Search among 12 crystals that contain oxygen for an energy of the first bright exciton of 5.360 eV, tolerance 0.100 eV. Method: G0W0+BSE in VASP 6.6.1, one candidate per run. All geometries come from a prior relaxation with r2SCAN.

The mean atomic mass of each candidate is already known:

| candidate | mean atomic mass (u) |
|---|---|
| HfZnO3 (R-3) | 58.4 |
| MgO (R-3m) | 20.2 |
| Zr2SiGeO8 (I-4m2) | 34.3 |
| CdTiO3 (R3c) | 41.7 |
| Cd2BiSbO6 (R3) | 65.2 |
| LiTaO3 (R3c) | 47.2 |
| ZnO2 (Pa-3) | 32.5 |
| MgO (P4_2/mnm) | 20.2 |
| MgO (rock salt) | 20.2 |
| CaTiO3 (R3c) | 27.2 |
| Li8GeSnO8 (Amm2) | 20.8 |
| CdSbO3 (R3) | 56.4 |

Earlier results for crystals that contain oxygen show that a higher mean atomic mass mostly goes with a lower energy of the first bright exciton. This guides the choice. Run 1 is CaTiO3. The energy of the first bright exciton comes out at 4.627 eV. The result is below target. We move to a lower mean atomic mass and pick MgO (P4_2/mnm) (20.2 u). Result: 5.321 eV. That matches the target of 5.360 eV. This is the crystal sought.